## Target electronic permittivity for NaZr2BiO6 (R3): search over biaxial strain in the (10-10) plane

Task: find the biaxial strain in the (10-10) plane at which the electronic permittivity of NaZr2BiO6 (R3) reaches 4.809, within 0.008. Each run calculates the electronic permittivity with r2SCAN in the unnamed code. Calculations can be run at -2, -1, 0, +1 and +2 % and at no other settings.

The search starts at 0 % with a result of 4.765. This is too low, and one run does not show which way to go, so a second run is made at +2 %. It gives 4.684. The linear estimate from the last two runs is about -1.1 %. The next run uses the nearest available setting, -1 %, and gives 4.804. With this result inside the tolerance, the search for 4.809 is complete.

The complete list of runs, in chronological order, is as follows.

| strain (%) | electronic relative permittivity |
|---|---|
| 0 | 4.765 |
| 2 | 4.684 |
| -1 | 4.804 |